Calculations with PBEsol in GPAW serve to find the biaxial strain in the (10-10) plane that brings the mean nearest-neighbour distance of SiO2 (P6_222) to 1.6223 Å, to within 0.0009 Å. Calculations are available only at -2.4, -1.2, 0, +1.2 and +2.4 %, so the answer must be chosen from these settings.

The first run, at 0 %, gives 1.6253 Å.

It is known that stretching a crystal usually moves its atoms apart. The present value is too high, so the search moves to -1.2 % and obtains 1.6206 Å.

No available setting meets the target. The results for -1.2 % and 0 %, which are neighbouring settings, bracket 1.6223 Å, but neither lies within the tolerance. The closer is -1.2 %, with 1.6206 Å, and a straight line between the two results reaches 1.6223 Å at about -0.8 %.